The shear strain between [0001] and [11-20] that brings the mean nearest-neighbour distance of VB2 (P6/mmm) to 1.9076 Å ± 0.0010 Å is sought, using r2SCAN in the unnamed code. The available settings are limited to 0, +2.25, +4.5 and +6.75 %. No other values can be run.

Starting at 0 % gives 1.9121 Å. The first run already used a setting at the end of the range, and its value came out too high. That leaves only the settings on one side of it, so the next run uses +2.25 %. It gives 1.9048 Å. Look at 0 % and +2.25 %. No other setting lies between them. The target of 1.9076 Å falls between their results. But both results miss the tolerance. So the search ends with +2.25 % as the closest, at 1.9048 Å. Drawing a straight line between the two results gives about +1.4 %.